## Dependence of the density of states near the Fermi level of LaHf3Bi5 (P-62m) on the pressure

The question is at which pressure the density of states near the Fermi level of LaHf3Bi5 (P-62m) reaches 0.517 states/eV per atom, within 0.004 states/eV per atom. Calculations with RPBE in PySCF 2.15.1 provide the answer. The underlying structures are those obtained from an earlier relaxation with PBE. Calculations are available only at 0, 1.5, 3 and 4.5 GPa, so the search is confined to these settings.

Starting at 0 GPa, the calculation gives 0.549 states/eV per atom. With the first run placed at one end of the range of settings and its result too high, the remaining candidates all lay on one side, and the following run, at 1.5 GPa, gave 0.516 states/eV per atom. This is close enough to the target of 0.517 states/eV per atom, and the search ended after two runs.